### Finding the share of Co replaced by Ru that gives Co3Rh (P-6m2) a chosen mean nearest-neighbour distance

Our task is to find the share of Co replaced by Ru for which the mean nearest-neighbour distance of Co3Rh (P-6m2) comes to 2.6199 Å, allowing a deviation of 0.0080 Å. The calculations are done with PBEsol in VASP. Only a fixed set of settings is available for the runs, namely 0, 22.2, 55.6, 77.8 and 100 %.

A first run at 77.8 % returns 2.5653 Å. The value is too low so far. Since one result says nothing about the direction, we try a second setting, 22.2 %, and obtain 2.4704 Å. That moved us away from the target. We therefore go to the other side, to 100 %, and get 2.6213 Å. This result meets the target within the tolerance, so we stopped the search at this point.